At which biaxial strain in the (001) plane does the band gap of SrS (rock salt) reach 4.932 eV, within 0.006 eV? Calculations with GLLB-SC in GPAW 26.7.0 are used to answer this. For the structures themselves, a prior relaxation with PBEsol was used. Calculations are available at 0, +1.2, +2.4 and +3.6 % and at no other settings.

The search opens with a run at 0 %, which gives 4.848 eV. The first run was placed at one end of the range of settings, and its result came out too low. Only settings on one side are left to try, so the search moves to +1.2 %, which gives 4.889 eV. Fitting a straight line to the last two runs gives an estimate of about +2.5 % for the target. With +2.4 % as the nearest available setting, the result is 4.931 eV. The target of 4.932 eV is thereby met within the tolerance, after three runs in all.